Matching a prescribed elastic constant C11 within a set of crystals of space group Fm-3m

Calculations with PET-OMat-S in UPET are used, one candidate at a time, to find which of 12 crystals of space group Fm-3m has an elastic constant C11 of 202 GPa to within 7 GPa. Earlier calculations give the volume per atom of each candidate, as listed below.

| candidate | volume per atom (Å³) |
|---|---|
| Sr2CrFeSe6 | 24.14 |
| CoCu3 | 11.60 |
| Ca6BiSbN2 | 23.47 |
| NiMoPb2O6 | 12.82 |
| Cs2NaCoF6 | 16.88 |
| InPb3 | 30.99 |
| HfVF6 | 17.46 |
| LiPt7 | 15.11 |
| InPd6Sn | 16.46 |
| Ba2MnWO6 | 14.49 |
| Ga7Mo | 16.44 |
| Rb2SiF6 | 17.69 |

Earlier results for crystals of space group Fm-3m show that those with a larger volume per atom mostly have a lower elastic constant C11. This guides the choice among the candidates.

1. First, InPd6Sn is calculated, giving an elastic constant C11 of 176 GPa.
2. Since the value is too low, a crystal with a smaller volume per atom is chosen next. This is Ba2MnWO6, with 14.49 Å³, and it gives 183 GPa.
3. Next comes NiMoPb2O6, chosen for its smaller volume per atom of 12.82 Å³ because the last result was too low, and it yields 203 GPa.

After three runs, NiMoPb2O6 is found to meet the target of 202 GPa with 203 GPa.